The question is which share of Zn replaced by Mg gives Zn3CdO4 (Amm2) a maximum zone-centre vibration frequency of 567.13 cm⁻¹, allowing 0.80 cm⁻¹. It is settled by MACE-MPA-0 calculations in MACE. The data cover the settings 0, 33.3, 66.7 and 100 % and no others.

The first run, at 33.3 %, gives 548.81 cm⁻¹.

Since one run cannot show the direction, a second is made at 100 % after this low value. It returns 567.26 cm⁻¹.

That result meets the target of 567.13 cm⁻¹ within the tolerance, so no further runs are needed.

For exactly 567.13 cm⁻¹, interpolating between runs gives a setting of about 99.5 %.